**The strain along [100] under uniaxial stress at which TiAg (P4/nmm) attains a chosen volume per atom**

The aim here is to find the strain along [100] under uniaxial stress at which TiAg (P4/nmm) has a volume per atom of 16.65 Å³ to within 0.01 Å³. We address this with PBEsol in GPAW. Runs are available at -1.5, -0.75, 0, +0.75 and +1.5 % and at no other settings.

Our first calculation was done at 0 %. It yields 16.60 Å³.

The value so far is too low. Since stretching a crystal usually gives it more volume, the next run moved to +0.75 %, which gave 16.65 Å³. That result lies within the tolerance, and no further runs were needed. The search took two runs in total.